Question: at which biaxial strain in the plane normal to [001] does the pressure of InSb (rock salt) reach 4.7 GPa, within 0.4 GPa? Calculations with r2SCAN in the unnamed plane-wave code are used to answer it. Runs are available only at -4.25, -0.27, +3.01 and +4.18 %.

First, at −0.27 %: 0.3 GPa. Current result: too low. It is known that stretching a crystal lowers the pressure in it. That points to −4.25 %, which gives 4.7 GPa. This lies within tolerance of the target of 4.7 GPa, and the search ends after two runs.